Suppose we need the band gap of ZrPtGe (half-Heusler) to be 1.476 eV, within 0.009 eV. We find the biaxial strain in the (001) plane that achieves this by calculating with DD-r2SCANH in VASP at one setting after another. The structures themselves come from an earlier relaxation with r2SCAN, not from the method used for the properties. The calculations can only be run at the following settings: -4.5, -3, -1.5 and 0 %.

To start, we try 0 %, which gives 1.580 eV. We started at the edge of the range of settings. That result was too high, which left only the settings on one side as candidates. Of these, -1.5 % came next, with a result of 1.534 eV. The last two runs define a straight line, and it meets the target at about -3.4 %. Since -3 % is the nearest setting we can use, we run there and find 1.476 eV. That is what we were looking for. The run at -3 % gives 1.476 eV, and the search is finished after three runs.